# Steering the density of CoNiIrSi6 (I4mm) with the pressure

Which pressure puts the density of CoNiIrSi6 (I4mm) at 6.57 g/cm³, allowing 0.02 g/cm³ either way? Runs with PBE in VASP provide the answer. Runs were possible at a fixed set of values, namely 0, 3, 6 and 12 GPa.

A first run at 0 GPa returns 6.35 g/cm³. So far the value is too low. Physics tells us that pressure raises the density. That points the search toward 3 GPa. The run there gives 6.46 g/cm³. By a linear estimate, the target lies near 6.0 GPa. The next run uses the closest setting, 6 GPa. It returns 6.57 g/cm³. It lies within the tolerance of the target. No further run is needed.